Searching sheets that contain sulfur for a target ionisation energy

Among 11 sheets that contain sulfur, the crystal with an ionisation energy of 6.495 eV, within 0.060 eV, was searched for by calculating candidates individually with PBE in PySCF 2.15.1. All calculations were carried out on structures relaxed beforehand with PBE+D3(BJ).

For reference, the previously calculated band gap of each candidate is given in the table.

| candidate | form | band gap (eV) |
|---|---|---|
| Hf3SeS5 | single layer | 1.20 |
| Mo2Se3S | 2 layers | 1.16 |
| Au2WS4 | 2 layers | 0.92 |
| WS2 | parallel, S over S | 1.66 |
| WSeS | 4 layers | 0.86 |
| SnS2 | 2 layers | 1.43 |
| WMoS4 | single layer | 1.81 |
| MoS2 | 4 layers | 0.94 |
| In2SeS | 2 layers | 1.22 |
| HfS2 | 4 layers | 1.17 |
| PtS2 | 4 layers | 0.40 |

Among sheets that contain sulfur, earlier results show that a larger band gap generally goes with a higher ionisation energy. This trend guided the choice of candidates. We began with PtS2, for which the ionisation energy was calculated to be 5.099 eV. The result lies below the target. The next candidate, HfS2, has a larger band gap (1.17 eV) and gave 6.489 eV. This crystal thus satisfies the target of 6.495 eV and concludes the search.